Goal: find which of 10 crystals that contain chlorine has a volume per atom of 11.4 Å³, within 0.8 Å³. Candidates are calculated one at a time with RPBE in SIESTA 5.4.2.

The mean atomic mass is available for all candidates:

| candidate | mean atomic mass (u) |
|---|---|
| ZrNbCl6 (Fm-3m) | 50 |
| CaNiPCl (I-4m2) | 41 |
| LiNiClO6 (P312) | 22 |
| TiNbCl6 (Fm-3m) | 44 |
| LiPdClO6 (P312) | 27 |
| CaPdCl6 (R-3) | 45 |
| CsCdCl3 (cubic perovskite) | 70 |
| LiPtClO6 (P312) | 37 |
| PdPtCl8 (Imm2) | 59 |
| LaLuCl2O2 (Imma) | 69 |

The choice is guided by earlier results for crystals that contain chlorine: there, a higher mean atomic mass mostly means a larger volume per atom.

We start with PdPtCl8. Its volume per atom comes out as 25.1 Å³.

This is too high, so next is a crystal with a lower mean atomic mass: LiPdClO6, with 27 u. It gives 11.4 Å³.

LiPdClO6 meets the target with 11.4 Å³, after two runs.